The aim is to find the biaxial strain in the (001) plane that brings the mean nearest-neighbour distance of SrLaGa8 (C2/m) to 2.7095 Å, within 0.0006 Å. Each run is a PBEsol calculation in GPAW. For reference, the available settings are 0, +0.5, +1 and +1.5 %, and no others.

A first run is made at 0 %. The result is 2.7013 Å. So far the result is too low, and stretching a crystal usually moves its atoms apart. The search therefore continues with +1 %, and the value becomes 2.7080 Å. The last step went the right way but not far enough, so the next run is at +1.5 %, further on. It gives 2.7111 Å. No setting meets the target of 2.7095 Å. The neighbouring settings +1 % and +1.5 % give results on either side of it, and both fall outside the tolerance. Of these, +1 % comes closest at 2.7080 Å. Interpolating linearly, the target would be reached at about +1.24 %.